What biaxial strain in the (001) plane gives SiGe4Sn3 (Cm) the in-plane stress we are after

Calculations with r2SCAN, run in the unnamed plane-wave code, are used to find the biaxial strain in the (001) plane that brings the in-plane stress of SiGe4Sn3 (Cm) to 0.48 GPa, allowing 0.10 GPa either way. The calculations can only be run at a fixed set of settings, however: -1, -0.5, +0.5 and +1 %.

The first run, at -0.5 %, gives -0.59 GPa.

Because more stretching needs more tensile stress, a value that is too low points towards +0.5 %. Running that setting yields 0.54 GPa.

Close enough to the target of 0.48 GPa, that result ends the search.